Which of the crystals of space group R3m that contain tin has the wanted minimum direct gap?

We have 11 crystals of space group R3m that contain tin and want one with a minimum direct gap of 0.417 eV, within 0.090 eV. The minimum direct gap is calculated for one candidate at a time, with r2SCAN using the unnamed plane-wave code.

Each candidate's formation energy has been calculated before, and the values are summarised below.

```json
[
  {"candidate": "Si3GeSn", "formation energy (eV/atom)": 0.12},
  {"candidate": "ZnSnSbAs", "formation energy (eV/atom)": -0.15},
  {"candidate": "SnPb3Te2Se2", "formation energy (eV/atom)": -0.52},
  {"candidate": "GeSn4Te4Se", "formation energy (eV/atom)": -0.23},
  {"candidate": "Si3Ge4Sn", "formation energy (eV/atom)": 0.07},
  {"candidate": "ZrTiSn2O6", "formation energy (eV/atom)": -2.54},
  {"candidate": "CdSnPb2Se4", "formation energy (eV/atom)": -0.60},
  {"candidate": "Si5Sn3", "formation energy (eV/atom)": 0.14},
  {"candidate": "Si7Sn3", "formation energy (eV/atom)": 0.16},
  {"candidate": "TiSnPb2O6", "formation energy (eV/atom)": -2.05},
  {"candidate": "SnC", "formation energy (eV/atom)": 0.70}
]
```

For crystals of space group R3m that contain tin, a higher formation energy has mostly gone together with a smaller minimum direct gap in earlier results. We use this to decide which candidate to try.

The first candidate is Si3Ge4Sn, with a minimum direct gap of 0.174 eV.

Below the target: a lower formation energy is needed, and ZnSnSbAs, at -0.15 eV/atom, gives 0.298 eV.

Joining the last two results with a straight line points to a formation energy near -0.36 eV/atom. The closest remaining candidate is GeSn4Te4Se, at -0.23 eV/atom, which yields 0.490 eV.

That is close enough to 0.417 eV, and the search ends with this crystal.